Which of 8 crystals of space group P2/m has a band gap of 1.192 eV, within 0.030 eV? The candidates were calculated one at a time with mBJ in VASP to answer this. The crystal structures used here had been relaxed beforehand with PBE+D3(BJ).

The candidates are listed below together with their mean atomic mass, known in advance.

```
candidate    mean atomic mass (u)
GeSn3Se8                       88
BiSbTeSe2                     123
PtSnS4                         74
HfPtS4                         84
Bi2Sb2Te5Se                   138
ZrHf3Se8                      105
HfPtSe4                       115
BiSbTeS2                      104
```

Earlier results for crystals of space group P2/m show that those with a higher mean atomic mass mostly have a smaller band gap, and this guided the choice of candidates. For HfPtSe4, the first candidate, the calculated band gap is 0.418 eV. Being too low, the result leads to PtSnS4, a candidate with a lower mean atomic mass of 74 u. Its calculation gives 1.184 eV. The value is close enough to 1.192 eV to identify this crystal as the one sought, after two runs.